At which pressure does the minimum direct gap of Mg2TiGeO6 (R3) come to 3.546 eV, within 0.020 eV? This is answered with PBEsol in VASP. Values can be obtained at 0, 5, 10, 15 and 20 GPa, but not in between.

A first run is made at 0 GPa. The result is 3.303 eV. Too low a result at the end of the range leaves only one direction open. The first run gave such a result. The next run therefore uses 10 GPa. It yields 3.475 eV. A straight line through the last two points crosses the target at about 14.1 GPa. The run at 15 GPa, the nearest setting, gives 3.551 eV. The result is close enough to the target. The search took three runs.